### Target band gap of Na4ZrCO6 (C2) reached through the biaxial strain in the (010) plane

At which biaxial strain in the (010) plane does the band gap of Na4ZrCO6 (C2) come to 3.40 eV, within 0.01 eV? This is determined with PBE in VASP 6.6.1. No settings other than -1.5, 0, +1.5 and +3 % were considered in the runs.

Starting at +3 %, a value of 3.32 eV is obtained. The first run was made at the extreme setting and gave a value that is too low, so only settings on one side remain. The next run, at 0 %, gives 3.48 eV. A straight line through the last two runs reaches the target at about +1.5 %. The nearest available setting, +1.5 %, gives 3.40 eV. The target of 3.40 eV is met within the tolerance, and the search is stopped.